**Finding the pressure at which Si2GeSn3N8 (Cm) has a desired minimum direct gap**

To establish the pressure at which the minimum direct gap of Si2GeSn3N8 (Cm) equaled 2.93 eV to within 0.02 eV, a series of DD-RSH-CAM calculations was run in VASP 6.6.1. Structural relaxation had been performed beforehand with r2SCAN. Only the settings 0, 2.5, 5 and 10 GPa were available for the calculations.

The search began at 10 GPa, which gave 3.10 eV. An extreme setting was used first, and its result was too high. This left settings on one side only. Of these, 2.5 GPa was calculated next, with a result of 2.83 eV. Drawing a straight line through the last two points gave an estimate of about 5.3 GPa. The nearest available setting was 5 GPa, which gave 2.93 eV. The run at 5 GPa gave 2.93 eV, which met the target of 2.93 eV, after three runs in total.

For reference, the complete set of runs is tabulated below in the order of execution.

```json
[
  {"pressure (GPa)": 10, "minimum direct gap (eV)": 3.10},
  {"pressure (GPa)": 2.5, "minimum direct gap (eV)": 2.83},
  {"pressure (GPa)": 5, "minimum direct gap (eV)": 2.93}
]
```